We want to find, among 13 crystals of space group Fm-3m, one with a mean nearest-neighbour distance of 2.0165 Å, give or take 0.0400 Å. I calculate the mean nearest-neighbour distance with PET-OMat-S in UPET for one candidate after the other. We already know the mean atomic mass of all the candidates. They are listed here:

```
candidate   mean atomic mass (u)
Ti6AgAu                       74
NiCu7                         63
BiSb3                        144
K2NaAlH6                      13
Sr2TiBiO6                     53
TaW3                         183
Ba2ZnTeO6                     56
HfCoF6                        44
Rb2AgBiBr6                    97
Sr2GaSbO6                     46
PdPt3                        173
Ca6SbAsN2                     47
AuPt7                        195
```

The choice was guided by earlier results for crystals of space group Fm-3m, where those with a higher mean atomic mass mostly had a larger mean nearest-neighbour distance.

First came Sr2GaSbO6. Its mean nearest-neighbour distance came out at 2.1605 Å.

Since the result is above the target, I moved to a lower mean atomic mass and took K2NaAlH6 (13 u), which gave 2.0500 Å.

Since that is close enough to 2.0165 Å, this crystal is the one the search was meant to find, and the search ends after two runs.